At what share of Se replaced by As does GeSb2Te2Se2 (R3m) reach a lattice parameter a of 4.2029 Å, to within 0.0020 Å? I run rVV10 calculations in the unnamed code to answer that. Keep in mind that the setup allows 0, 5.56, 12.5 and 25 % and nothing else.

The first run, at 5.56 %, gives 4.2146 Å. The value lies above the target. To find the direction, I add a run at 25 %, which gives 4.1922 Å.

A straight line through the last two runs reaches the target at about 15.7 %. The nearest setting available is 12.5 %, and it gives 4.2029 Å. That is within the tolerance, and the search stops here.

For reference, this table collects every run from the text above, in the order in which I ran them.

```
share replaced (%)   a (Å)
5.56                4.2146
25                  4.1922
12.5                4.2029
```